### Search over the biaxial strain in the (001) plane for a target in-plane stress of Ga3SbAs2 (Imm2)

For Ga3SbAs2 (Imm2), the biaxial strain in the (001) plane giving an in-plane stress of 1.3 GPa (within 0.1 GPa) is determined by a series of PET-OMat-S runs in UPET 0.3.1. No settings other than -1.5, -0.75, +0.75 and +1.5 % were considered in the runs.

A first run at +0.75 % gives 0.7 GPa.

The result is too low, and more stretching needs more tensile stress. The next setting is therefore +1.5 %, for which 1.3 GPa is obtained.

The target is thus met within the tolerance after two runs.